This example searches 13 crystals that contain zirconium for an effective hole mass of 1.261 mₑ, within 0.040 mₑ. Using Quantum ESPRESSO with LDA, we calculate the candidates one by one. The following table shows the band gap of the candidates, as found in earlier calculations.

```
candidate       structure  band gap (eV)
ZrHf3O8              C2/m          3.773
ZrTiC2             P6_3mc          0.410
ZrTiGe2O6            I4mm          1.464
ZrHfNi2Sn2            R3m          0.460
ZrTiSn2O6            P4mm          0.892
ZrSi2GeN4O2            P1          3.327
ZrPdGe       half-Heusler          0.731
ZrPtGe       half-Heusler          1.285
ZrSiSe4          I4_1/amd          0.706
ZrPCl               P-4m2          0.332
ZrSiC2             P6_3mc          0.605
BaSrZrTiO6           Pmmm          2.319
Sr3ZrTi2O9          P-3m1          2.205
```

Among crystals that contain zirconium, earlier results show a general pattern: where the band gap is larger, the effective hole mass is mostly larger as well. This helps guide the search.

We begin with ZrHfNi2Sn2. Its effective hole mass comes out as 0.581 mₑ. As the value falls short of the target, a crystal with a larger band gap is chosen next. This is Sr3ZrTi2O9, at 2.205 eV, and the result is 1.153 mₑ. A straight line through the last two results puts the target at a band gap of about 2.534 eV. Of the remaining candidates, BaSrZrTiO6 comes nearest, with 2.319 eV, and gives 1.254 mₑ. This matches the target within the tolerance, so this crystal is the one we were looking for.